### The share of Ni replaced by Pd at which NiPtSi2 (Pm) reaches a target bulk modulus

At which share of Ni replaced by Pd does the bulk modulus of NiPtSi2 (Pm) come to 163.87 GPa? We accept results within 0.90 GPa. The calculations use PET-OMat-S in UPET. The runs are limited to 25, 50, 75 and 100 %.

The first result, at 25 %, is 166.32 GPa.
The search started at one end of the range, and the result was too high. That leaves only the settings on one side. I chose 75 % for the next run. The result was 158.19 GPa.
A straight line through the last two runs reaches the target at about 40 %. The nearest setting we can use is 50 %. It gives 161.85 GPa.
25 % and 50 % are neighbouring settings. Their results enclose the target of 163.87 GPa. Still, both miss the tolerance. The nearer result is for 50 %, at 161.85 GPa. A straight line between them meets the target at about 39 %.